ZnAl2 (CdI2 type): density of states near the Fermi level against thickness of a film with (10-10) faces

Which thickness of a film with (10-10) faces brings the density of states near the Fermi level of ZnAl2 (CdI2 type) to 0.368 states/eV per atom, within 0.005 states/eV per atom? PW91 calculations in FLEUR give the answer. The geometries used here were relaxed with PBEsol beforehand. Calculations can be done at 7.3, 9.7, 12.1 and 14.5 Å and at no other settings.

A first run at 7.3 Å yields 0.429 states/eV per atom. Because the first run already sits at the end of the available range and its result is too high, the search continues on the one remaining side with 12.1 Å, which yields 0.350 states/eV per atom. The results at 7.3 Å and 12.1 Å bracket the target. The next run, at 9.7 Å, gives 0.371 states/eV per atom. This is within tolerance of the target, so the search ends.